Which of 12 crystals that contain oxygen has a minimum direct gap of 5.6 eV, within 0.1 eV? The minimum direct gap is calculated for one candidate at a time with PBEsol0 in the unnamed plane-wave code. The geometries come from a prior relaxation with PBE, a method other than the one used for the properties.

For every candidate, the mean atomic mass is known in advance:

| candidate | structure | mean atomic mass (u) |
|---|---|---|
| Sc2SiGeO7 | Cm | 28 |
| HfTiO4 | P2/c | 48 |
| NbVZnCdO7 | P1 | 39 |
| Y2SiGeO7 | Cm | 36 |
| AgReO4 | I4_1/a | 60 |
| Ca2ZrTiO6 | I4/m | 32 |
| AuReO4 | I4_1/a | 75 |
| GeO2 | P3_221 | 35 |
| KBiO2 | R-3m | 70 |
| Ca2ZrHfO6 | I4/m | 45 |
| LuYAl2O6 | I-42m | 41 |
| TaVO5 | Pmn2_1 | 45 |

The choice of candidates is guided by a trend seen in earlier results for crystals that contain oxygen: where the mean atomic mass is higher, the minimum direct gap is mostly smaller. Ca2ZrHfO6 is calculated first, and its minimum direct gap is 6.2 eV. The value is too high, so the search turns to a higher mean atomic mass: HfTiO4, at 48 u, gives 5.6 eV. This crystal is the one that was looked for, so the search ends here.